Finding the strain along [110] under uniaxial stress at which the minimum direct gap of AlP (zinc blende) is 3.13 eV, within 0.02 eV, took several LDA calculations in GPAW, which I describe below. The settings open to us are 0, +1.2, +2.4 and +3.6 %, and no other values can be run.

The first run, at +2.4 %, gave 3.02 eV. Since the result was too low and one point alone gives no direction, I added a run at 0 %, which came out at 3.22 eV. From a linear estimate based on the last two runs, the target should lie near +1.1 %, so I went to the nearest available setting, +1.2 %, and got 3.13 eV. Since this lies within the tolerance, the search was complete after three runs.